The maximum zone-centre phonon frequency without LO shift of crystals of three elements: a search for a target value

Out of 11 crystals of three elements, we look for a crystal whose maximum zone-centre phonon frequency without LO shift comes to 233.75 cm⁻¹, allowing 30.00 cm⁻¹. Its maximum zone-centre phonon frequency without LO shift is computed candidate by candidate with PET-OMat-S in UPET 0.3.1.

The mean atomic mass is already known for every candidate, and the table below lists it.

| candidate | structure | mean atomic mass (u) |
|---|---|---|
| KNaGe7 | P3m1 | 63 |
| LaHf3Bi5 | P-62m | 191 |
| Fe5Ni3Pt2 | P2/m | 85 |
| LiSrH3 | cubic perovskite | 20 |
| SiSn3C2 | Cm | 68 |
| NiPtMo | Imm2 | 117 |
| Ga2AgAs2 | Cmmm | 79 |
| Pb2TeSe | P-4m2 | 155 |
| In3Cu3Ag4 | Amm2 | 97 |
| NaLiCl2 | P4/mmm | 25 |
| PtGe2Te3 | Immm | 121 |

Among crystals of three elements, a higher mean atomic mass has mostly gone together with a lower maximum zone-centre phonon frequency without LO shift in earlier results, and the search uses this to decide which candidate to try.

1. We start with Pb2TeSe, for which the calculation gives 117.49 cm⁻¹.
2. Since the value lies below the target, we turn to a crystal with a lower mean atomic mass, namely PtGe2Te3 with 121 u, and obtain 134.62 cm⁻¹.
3. Being below the target, the result points toward a lower mean atomic mass, so we calculate In3Cu3Ag4 (97 u) and find 174.49 cm⁻¹.
4. A straight line through the last two results puts the target at a mean atomic mass of about 61 u. Of the candidates left, KNaGe7 comes nearest, at 63 u, and it gives 178.54 cm⁻¹.
5. That result is too low, so a crystal with a lower mean atomic mass comes next: NaLiCl2, whose mean atomic mass is 25 u. It gives 227.39 cm⁻¹.

Because this result meets the target of 233.75 cm⁻¹ within the tolerance, this crystal is the one the search was after.